This entry searches for the shear strain between [001] and [110] at which the minimum direct gap of SrTiO3 (cubic perovskite) is 2.191 eV, allowing 0.010 eV. OFR2 calculations in VASP supply the values. The setup allows runs at 0, +1.5, +3 and +4.5 %, with no settings in between or beyond these.

The run at 0 % comes out at 2.330 eV.

The value from the first run, taken at an end of the range, was too high. The settings left to try all lie on the same side of it. Of these, +1.5 % is next, with a result of 2.265 eV.

The straight line through the two latest points crosses the target at roughly +3.2 %. At +3 %, the nearest setting, the value is 2.195 eV.

That is close enough to the target of 2.191 eV, and the search stops after three runs.

For reference, here are all of these runs in the order they were carried out.

| strain (%) | minimum direct gap (eV) |
|---|---|
| 0 | 2.330 |
| 1.5 | 2.265 |
| 3 | 2.195 |